This memo describes a search among 11 crystals that contain magnesium for a crystal whose band gap is 3.8 eV, within 0.1 eV. Each candidate is calculated in turn with PBE in ABINIT 10.8.3.

Below is a table of the candidates and their known mean atomic mass.

| candidate | structure | mean atomic mass (u) |
|---|---|---|
| Mg2HfGeO6 | R3 | 39.57 |
| Mg3CdN | Pm-3m | 39.87 |
| SrMgZnN2 | P2/c | 41.06 |
| Mg3H3N | Pm-3m | 12.85 |
| Mg4SiGeO8 | P3m1 | 23.28 |
| MgCdSeS | R3m | 61.94 |
| MgZnPbS3 | Imm2 | 65.51 |
| BaMgS2 | R-3m | 56.44 |
| Mg2TiSnO6 | R3 | 31.12 |
| MgTe | zinc blende | 75.95 |
| MgZnO2 | P-4m2 | 30.42 |

Among crystals that contain magnesium, a higher mean atomic mass has mostly gone together with a smaller band gap in earlier results, and the search uses this to choose the next candidate. We start with MgCdSeS, which gives 0.7 eV. This is too low, so the next candidate has a lower mean atomic mass: Mg4SiGeO8, whose mean atomic mass is 23.28 u. It gives 3.8 eV. With this result, the search for a crystal near 3.8 eV is complete.